Calculations with r2SCAN+D3(BJ) in VASP 6.6.1 are used to determine the biaxial strain in the (0001) plane at which the phonon-limited electron mobility at 300 K of GaBAsN (P-6m2) equals 1567 cm²/(V s), within a tolerance of 6 cm²/(V s). Mobilities combine HSE06 bands (VASP) with GGA electron–phonon couplings (Quantum ESPRESSO). Only the settings -0.5, 0, +0.5 and +1 % can be used in the calculations.

A first calculation is made at -0.5 %. The result is 1464 cm²/(V s). An extreme setting was tried first. Its result falls short of the target, which leaves settings on one side only. Next: 0 %, with 1548 cm²/(V s). Since the previous step did not go far enough, the search continues at +1 %, with the result 1613 cm²/(V s). A linear estimate from the last two runs places the target near +0.29 %. We therefore run at +0.5 %, the closest setting available, and obtain 1579 cm²/(V s). Although the target of 1567 cm²/(V s) lies between the results for 0 % and +0.5 %, which are adjacent among the available settings, neither is close enough. Setting +0.5 % comes closest, with 1579 cm²/(V s). Interpolating linearly, the target would be reached at about +0.31 %.